**Search among films that contain oxygen for a given ionisation energy**

This search looked for a crystal among 9 films that contain oxygen whose ionisation energy came to 8.240 eV within 0.200 eV, calculating each candidate in turn with r2SCAN+D4 in VASP. The geometries used here came from an earlier relaxation with r2SCAN. Earlier calculations had already given the band gap of every candidate. These values were as follows.

| candidate | crystal structure | film | band gap (eV) |
|---|---|---|---|
| LaCuSeO(100) | P4/nmm | 8.0 Å | 1.8 |
| Cs2O(11-20) | R-3m | 8.3 Å | 1.0 |
| Bi2TeO2(101) | I4/mmm | 11.4 Å | 0.8 |
| LaCO(010) | C2/m | 7.9 Å | 3.2 |
| Au2O3(010) | Fdd2 | 12.8 Å | 0.4 |
| Si2N2O(010) | Cmc2_1 | 11.1 Å | 3.7 |
| LaSO(110) | Cmce | 10.7 Å | 2.2 |
| MgSb2O6(100) | P4_2/mnm | 9.4 Å | 2.3 |
| SiO2(110) | I-42d | 7.1 Å | 4.3 |

Among films that contain oxygen, a larger band gap had mostly gone with a higher ionisation energy in earlier results, and the candidates were chosen accordingly.

The first candidate, Bi2TeO2(101), gave an ionisation energy of 4.137 eV.

The value lay below the target. LaCO(010), with a larger band gap of 3.2 eV, was calculated next and gave 4.745 eV.

This was too low, so a crystal with a larger band gap came next: SiO2(110), with 4.3 eV. It gave 8.328 eV.

With this result, the crystal that had been sought was found after three runs.